Finding the pressure at which CO2 (P3_221) reaches a target mean nearest-neighbour distance

For CO2 (P3_221), we look for the pressure that brings the mean nearest-neighbour distance to 1.401 Å, allowing a deviation of 0.001 Å, and we do so by running PBE calculations in Quantum ESPRESSO. The only settings at which we can run the calculation are 0, 2.5, 5, 7.5 and 10 GPa.

We begin at 0 GPa, where the calculation yields 1.404 Å. We know that pressure usually brings the atoms closer together. With the current value too high, this points us toward 5 GPa, and the run there gives 1.397 Å. A straight line through the last two runs reaches the target at about 2.1 GPa. The nearest available setting is 2.5 GPa, which gives 1.401 Å. That falls within the tolerance, so no further runs are needed, and the search is complete after three runs.